**Choice of the biaxial strain in the (001) plane for a wanted volume per atom in Y2AlSi2 (Immm)**

The volume per atom of Y2AlSi2 (Immm) is to be brought to 20.208 Å³, within 0.030 Å³. The required biaxial strain in the (001) plane is found by runs with PET-OMat-S, done in UPET. The runs are limited to -0.75, 0, +0.75 and +1.5 %.

The starting point is 0 %. There, 20.445 Å³ is found.

The present value is too high. The side to search is set by a known relation: stretching a crystal usually gives it more volume. Accordingly -0.75 % is used. It yields 20.220 Å³. This lies within the tolerance of the target. The search is finished after two runs.